Target film height for Mo2SeS3 (single layer): search over the biaxial strain in its plane

It is to be determined at which biaxial strain in its plane a film height of 3.259 Å ± 0.004 Å is obtained for Mo2SeS3 (single layer). GFN1-xTB calculations are run in tblite for this. Runs can be performed at the following settings only: -2.4, -1.2, 0, +1.2 and +2.4 %.

The first run is made at 0 %, and 3.302 Å is obtained. This lies above the target. To see which way to go, a second run is made at -1.2 %, which gives 3.325 Å. The linear estimate from the last two runs is about +2.2 %. At +2.4 %, the closest setting available, 3.261 Å is obtained. The target of 3.259 Å is reached within the tolerance. No further settings were tried.